The question is at which biaxial strain in the (0001) plane the density of GaCu6Bi (P-6m2) reaches 9.393 g/cm³, within 0.008 g/cm³. I approached it with PET-OMat-S calculations in UPET 0.3.1. No settings other than -1, -0.5, 0, +0.5 and +1 % can be used for the runs.

At 0 %, the calculation gives 9.475 g/cm³.

At this point the result is too high. It is known that stretching a crystal usually lowers its density, so the search moves to +1 %. This gives 9.389 g/cm³. With the result inside the tolerance, the search stops at this point.